We look for the thickness of a film with (010) faces that brings the mean nearest-neighbour distance of MgZn2O3 (Imm2) to 1.941 Å, to within 0.003 Å, calculating with r2SCAN in the unnamed code. The settings available for the runs were 4.9, 9.8, 14.7 and 19.6 Å, and no others.

Our first run is at 9.8 Å, and it comes out at 1.919 Å.

The value is below the target. With only one run we cannot tell which direction helps, so we try 4.9 Å as well, which gives 1.878 Å.

The last step went the wrong way, so we go to the other side, to 19.6 Å. It gives 1.943 Å.

With this result inside the tolerance, we can stop the search.